### Selecting one of the crystals that contain molybdenum by its mean nearest-neighbour distance

Among 8 crystals that contain molybdenum, the aim is to find one whose mean nearest-neighbour distance is 2.4309 Å, within 0.0400 Å. Each candidate is calculated in turn with rVV10 using the unnamed plane-wave code.

The mean atomic mass of each candidate is already known and is listed below:

```
candidate          mean atomic mass (u)
Mo2Te3S (Cm)                     101.13
WMo3O12 (Pm)                      41.48
Zr2MoSnTe8 (P2/m)                118.16
MoS2 (R3m)                        53.36
WMoTeS3 (P3m1)                    83.93
TaMoTe4 (P2/m)                   131.22
WMoO6 (Pmc2_1)                    46.97
Mo2Te2SeS (Cm)                    93.02
```

The choice is guided by a trend seen in earlier results for crystals that contain molybdenum: those with a higher mean atomic mass mostly show a larger mean nearest-neighbour distance. The calculation for WMoO6, the first candidate, gives 1.7911 Å. The value falls short of the target. Next is Mo2Te2SeS, which has a higher mean atomic mass (93.02 u), and it gives 2.5692 Å. A straight line through the last two results puts the target at a mean atomic mass of about 84.84 u. Among the crystals left, WMoTeS3 comes nearest, at 83.93 u, and gives 2.4988 Å. That is too high, so a crystal with a lower mean atomic mass comes next: MoS2, whose mean atomic mass is 53.36 u. It gives 2.4354 Å. With this result the target is met, and the search among the crystals is complete.